Zn5Te4S (R3m): finding the biaxial strain in the (0001) plane that gives a chosen density

For Zn5Te4S (R3m) I wanted the biaxial strain in the (0001) plane at which the density reaches 5.141 g/cm³, within 0.010 g/cm³. I searched for it with PET-OMat-S calculations in UPET. The available settings are -1.2, 0, +1.2 and +2.4 %. No runs are possible between or beyond these values.

My first run was at +2.4 %. It gave 5.048 g/cm³. The value so far is too low. Since stretching a crystal usually lowers its density, I moved to +1.2 %, which gave 5.134 g/cm³. So +1.2 % is the setting I was looking for: it gives 5.134 g/cm³. The search ended after two runs.